The task is to find, among 10 gold-doped crystals, a crystal whose substitution energy is 5.87 eV within 0.20 eV. I run HSE06 in the unnamed plane-wave code for one candidate after another.

Earlier calculations give the distance to the site's neighbours for each candidate, as listed here.

| candidate | crystal structure | defect | mean distance to neighbours (Å) |
|---|---|---|---|
| CuPt7 | Fm-3m | Au-doped, cell of 32 atoms | 2.78 |
| CdSiP2 | I-42d | Au-doped, cell of 40 atoms | 2.46 |
| LiNbO3 | R3c | Au-doped, cell of 40 atoms | 2.55 |
| MoN | P6_3/mmc | Au-doped, cell of 32 atoms | 2.35 |
| In2Ag | I4/mcm | Au-doped, cell of 24 atoms | 2.94 |
| ZnCdSi2As4 | I-4 | Au-doped, cell of 64 atoms | 2.54 |
| TaPd3 | I4/mmm | Au-doped, cell of 36 atoms | 2.80 |
| AlIr | CsCl type | Au-doped, cell of 32 atoms | 2.62 |
| In2O3 | R-3c | Au-doped, cell of 30 atoms | 2.21 |
| AlPt3 | P4/mbm | Au-doped, cell of 32 atoms | 2.84 |

Among gold-doped crystals, earlier results show that a larger distance to the site's neighbours mostly comes with a lower substitution energy. So I use the distance to the site's neighbours to decide which candidate to try.

I start with Au-doped CdSiP2. The calculation gives 1.25 eV. I need a higher value, so I go to a crystal with a smaller distance to the site's neighbours. For Au-doped In2O3, with 2.21 Å, I get 5.91 eV. This is the crystal I was looking for, so the search ends after two runs.